For Ca2PI (R-3m), the pressure giving a band gap of 1.16 eV within 0.02 eV is sought by calculation (optB88-vdW, VASP). Runs can be set up at 0, 2, 4 and 8 GPa. Intermediate settings are not possible.

At 0 GPa the first run gives 1.64 eV. The starting setting was the end of the available range, and its value was too high. The search can move in one direction only. Next: 4 GPa, giving 1.38 eV.

A straight line through the last two runs reaches the target at about 7.4 GPa. Nearest available setting 8 GPa: 1.16 eV. The target was 1.16 eV, and this result is within tolerance. Done.

All runs described above are listed below in the order they were made.

| pressure (GPa) | band gap (eV) |
|---|---|
| 0 | 1.64 |
| 4 | 1.38 |
| 8 | 1.16 |